For ScNbGe2O6 (Amm2), the biaxial strain in the (001) plane is sought at which the band gap comes to 4.013 eV, with a tolerance of 0.004 eV. Each run uses HSE06 as implemented in VASP. The crystal structures had been relaxed beforehand with PBE. The available runs are restricted to the settings -3, -2, -1 and 0 %.

At 0 %, the first run yields 4.038 eV. Because the initial run was made at the extreme setting and its value was too high, the search could continue in one direction only. At -1 % the value is 4.011 eV. The result agrees with the target of 4.013 eV within the tolerance, so no further run is needed. The setting for exactly 4.013 eV, interpolated between the runs, is about -0.93 %.